Target: a mean nearest-neighbour distance of 1.9633 Å ± 0.0010 Å for MgAl3B8 (Pmmm), by adjusting the biaxial strain in the (001) plane. Calculations: PBE, CP2K 2026.2. Runs are only possible at the settings 0, +1.2, +2.4 and +3.6 %.

We start at 0 % and obtain 1.9522 Å. Stretching a crystal usually moves its atoms apart. With the value so far too low, the search continues at +1.2 %, which yields 1.9636 Å. That is close enough to the target of 1.9633 Å, and no further runs are needed.